# Searching crystals of three elements for a target effective electron mass

The target is an effective electron mass of 0.73 mₑ, within 0.03 mₑ. There are 14 crystals of three elements to choose from. Candidates are calculated one by one, using optB88-vdW in VASP. The structures came from an earlier relaxation. That relaxation used PBE+D3(BJ). Each candidate's band gap comes from an earlier calculation. The table gathers these values.

```
candidate  structure  band gap (eV)
Al2SeS         P-6m2           1.28
Ga2SeS          P3m1           1.02
In2SeS         P-6m2           0.41
MoTeSe           R3m           0.56
In2SeS        P6_3mc           0.50
MoTeSe        P6_3mc           0.55
SnPbI6            R3           0.58
MoSeS         P6_3mc           0.67
Sn3SeS5         P3m1           0.73
Ga2TeSe       P6_3mc           0.30
MgB2Cl8        P-3m1           3.53
PtSnS4          C2/m           0.56
Ga7InSe8        P3m1           0.52
AgBiCl4         C2/m           1.63
```

The choice is guided by earlier results. In crystals of three elements, the band gap and the effective electron mass mostly rise together. A larger band gap points to a larger effective electron mass.

The first calculation is for In2SeS (P6_3mc). It gives an effective electron mass of 0.10 mₑ. The value falls short. So the search moves to a larger band gap. Next is AgBiCl4, with 1.63 eV. It yields 0.76 mₑ. This crystal meets the target of 0.73 mₑ. The search is complete.